## Search among sulfur-doped crystals that contain nitrogen for a given substitution energy

Goal: among 11 sulfur-doped crystals that contain nitrogen, find one with a substitution energy of 4.74 eV within 0.06 eV. The substitution energy is computed with PBEsol in Quantum ESPRESSO for one candidate after another.

The table below lists the distance to the site's neighbours of each candidate from earlier calculations.

| candidate | crystal structure | defect | mean distance to neighbours (Å) |
|---|---|---|---|
| Ge3N4 | Fd-3m | S-doped, cell of 28 atoms | 2.3159 |
| Hf2Mo2CN | Cmmm | S-doped, cell of 24 atoms | 2.3340 |
| Sc5AlN6 | P2/m | S-doped, cell of 24 atoms | 2.3809 |
| YSc2InN4 | Pmmm | S-doped, cell of 32 atoms | 2.4985 |
| GaN | wurtzite | S-doped, −0.75% biaxial strain in the (0001) plane, cell of 36 atoms | 2.2551 |
| Al2Ga2PN3 | P3m1 | S-doped, cell of 32 atoms | 2.3040 |
| Si5GeN8 | Pm | S-doped, cell of 28 atoms | 2.1690 |
| MoN | P6_3/mmc | S-doped, cell of 32 atoms | 2.2950 |
| TaNbN | P4/nmm | S-doped, cell of 24 atoms | 2.4098 |
| Hf4C3N | Cmmm | S-doped, cell of 32 atoms | 2.4484 |
| W2MoN3 | P-6m2 | S-doped, cell of 24 atoms | 2.3246 |

Earlier results for sulfur-doped crystals that contain nitrogen show that those with a larger distance to the site's neighbours mostly have a lower substitution energy. This relation guides the choice among the candidates.

The first candidate is S-doped GaN, with a substitution energy of 2.73 eV. Since the result is below the target, I picked a crystal with a smaller distance to the site's neighbours: S-doped Si5GeN8, at 2.1690 Å. It gives 4.71 eV. That matches the target of 4.74 eV, and the search ends after two runs.